Calculations with optB88-vdW in CP2K 2026.2 are used to find a suitable biaxial strain in the (0001) plane for PbIBr (R3m). The target is a density of 5.570 g/cm³. The tolerance is 0.008 g/cm³. Calculations are restricted to the settings -1.2, 0, +1.2 and +2.4 %.

Run one uses -1.2 %. It yields 5.733 g/cm³. The current value is too high. It is known that stretching a crystal usually lowers its density. The search therefore moves to +1.2 %, which gives 5.616 g/cm³. The linear estimate through the two latest points is +2.1 %. Rounded to an available setting, this is +2.4 %. The calculation there gives 5.570 g/cm³. This value lies within the tolerance. The search is complete after three runs.

Each run of the workflow has one row in the table below. The rows keep the order of the runs.

\begin{tabular}{lr}
\hline
strain (\%) & density (g/cm³) \\
\hline
-1.2 & 5.733 \\
1.2 & 5.616 \\
2.4 & 5.570 \\
\hline
\end{tabular}